# Locating a prescribed elastic constant C12 among crystals that contain aluminium

The aim of this search is to find which of 15 crystals that contain aluminium has an elastic constant C12 of 130.4 GPa, within 5.0 GPa. The elastic constant C12 is calculated for one candidate at a time with PET-OMAD-S in UPET 0.3.1.

Earlier calculations provide the volume per atom for every candidate, as set out in the following table.

| candidate | structure | volume per atom (Å³) |
|---|---|---|
| AlTlPt4P3I3 | P3m1 | 21.220 |
| SrMg2AlIn | I4mm | 26.130 |
| Al2Mo | CdI2 type | 14.899 |
| Ta2Al3C4 | P6_3/mmc | 11.025 |
| AlRh | NiAs type | 13.830 |
| Al3Ru2 | I4/mmm | 13.434 |
| BaAlSi | P-6m2 | 26.873 |
| AlGa2As3 | I-4m2 | 22.797 |
| AlAgHg2Se4 | I-42m | 26.346 |
| Al2NiCu | Heusler | 12.229 |
| HfAlPd2 | Heusler | 16.024 |
| Y2AlP3 | P-6m2 | 20.353 |
| AlCuAg2 | P4/mmm | 14.842 |
| Al2Cu | I4/mcm | 14.459 |
| Al2AsP | P2_13 | 19.765 |

Within crystals that contain aluminium, earlier results suggest that the elastic constant C12 is mostly lower where the volume per atom is larger. The candidates are chosen with this in mind.

The search started from AlCuAg2, for which the calculated elastic constant C12 is 109.2 GPa.

The result lies below the target. Accordingly, Al2NiCu was selected, whose volume per atom of 12.229 Å³ is smaller. Its calculation yielded 131.3 GPa.

This crystal meets the requirement, and the search is accordingly closed.